The question taken up next concerns SnO2 (rutile): which biaxial strain in the (100) plane gives it a density of 6.874 g/cm³, to within 0.010 g/cm³? It is settled by calculations with PBEsol in the unnamed plane-wave code. Calculations are available at -3.6, -2.4, -1.2 and 0 % and at no other settings.

We begin at 0 %, where the calculation yields 6.851 g/cm³. So far the result is too low. It is known that stretching a crystal usually lowers its density, and this points the search toward -2.4 %. The value there is 6.972 g/cm³. Since the results at -2.4 % and 0 % bracket the target, -1.2 %, which lies between them, is tried next, giving 6.908 g/cm³. The neighbouring settings -1.2 % and 0 % bracket the target of 6.874 g/cm³, yet neither result lies within the tolerance. The closer of the two is 0 %, with 6.851 g/cm³. A straight line between the two results reaches the target at about -0.5 %.